Finding a crystal with a wanted transverse speed of sound among crystals of space group F-43m

The question here is which of 12 crystals of space group F-43m has a transverse speed of sound of 2.328 km/s, within 0.100 km/s. The transverse speed of sound is calculated one candidate at a time with PBEsol in VASP. Before the search starts, the mean atomic mass of each candidate is known. The values are given below.

| candidate | mean atomic mass (u) |
|---|---|
| Mg4SiSnO8 | 26.6 |
| PtTeS | 118.2 |
| LiTiFePt | 76.4 |
| MgZnFeH6 | 16.8 |
| Si4GePbN8 | 36.0 |
| LuAlNiRe | 111.7 |
| MgAl4HgO8 | 32.9 |
| HfSi4GeN8 | 34.0 |
| Li4ZnCdCl8 | 34.9 |
| Na2AgSn | 68.1 |
| ZrSi4GeN8 | 27.7 |
| TiSi4GeN8 | 24.6 |

Earlier results for crystals of space group F-43m show that those with a higher mean atomic mass mostly have a lower value of the transverse speed of sound. This was used to guide the choice of candidates.

For the first candidate, MgZnFeH6, the calculated transverse speed of sound is 3.467 km/s. The value is too high. The next choice is therefore Si4GePbN8, which has a higher mean atomic mass of 36.0 u, and its result is 5.052 km/s. Here the rule of thumb fails, because the result for Si4GePbN8 moved away from the target. The mean atomic mass alone does not decide the outcome, so the search continues. Since the result is above the target, a crystal with a higher mean atomic mass is chosen next. This is LuAlNiRe, whose mean atomic mass is 111.7 u, and it gives 1.974 km/s. The value is too low. The next choice is therefore LiTiFePt, which has a lower mean atomic mass of 76.4 u, and its result is 2.318 km/s. The result is within the tolerance, which means this crystal is the answer, found after four runs.